The task is to find a crystal among 12 crystals of space group Fm-3m whose maximum zone-centre phonon frequency without LO shift is 466.00 cm⁻¹. A deviation of 30.00 cm⁻¹ is allowed. We calculate one candidate after another with PET-OMat-S in UPET. For each candidate, the mean nearest-neighbour distance is already known from previous calculations. The table collects them.

```
candidate  mean nearest-neighbour distance (Å)
Li2GaInI6                                 3.21
Sr2MoPbO6                                 2.20
WMoO6                                     1.91
MnZnF6                                    1.87
AlPd7                                     2.77
CrMoSe6                                   2.41
Au3Sn                                     2.95
Ga7Mo                                     2.85
RbKCo2F6                                  2.25
GaPb3                                     3.37
BaSrRu2O6                                 2.17
Li3Cd                                     2.87
```

The choice is guided by earlier results for crystals of space group Fm-3m. In those, the mean nearest-neighbour distance and the maximum zone-centre phonon frequency without LO shift mostly move in opposite directions. A larger mean nearest-neighbour distance therefore points to a lower maximum zone-centre phonon frequency without LO shift.

The first candidate is Au3Sn. Its maximum zone-centre phonon frequency without LO shift comes out as 95.81 cm⁻¹. The result is below the target. The next candidate should have a smaller mean nearest-neighbour distance. We take Sr2MoPbO6, whose mean nearest-neighbour distance is 2.20 Å. It gives 739.96 cm⁻¹. Draw a straight line through the last two points. It meets the target at a mean nearest-neighbour distance of about 2.52 Å. We take CrMoSe6, with 2.41 Å, which gives 245.38 cm⁻¹. By a straight line through the last two results, we need a mean nearest-neighbour distance of about 2.32 Å. RbKCo2F6 has 2.25 Å, the nearest value left. Its result is 480.47 cm⁻¹. This is the crystal we were looking for. The search stops here.